## Y2Sc3Al2InN8 (Pmm2): locating a target band gap as a function of shear strain between [100] and [010]

A target band gap of 0.72 eV for Y2Sc3Al2InN8 (Pmm2), within 0.01 eV, is approached by varying the shear strain between [100] and [010], with each run computed using PBE in the unnamed code. The accessible settings were limited to 0, +1.8, +3.6 and +5.4 %, and no intermediate values were considered.

A value of 0.74 eV results from the initial calculation at 0 %. The value from the first run at an extreme setting was found to be too high, which left settings on one side only. +3.6 % was taken next and gave 0.67 eV. Linear estimation based on the last two runs gives a setting of about +1.0 %. The run at +1.8 %, the closest available, results in 0.72 eV. The target of 0.72 eV is thus met within the tolerance, and no further runs were required.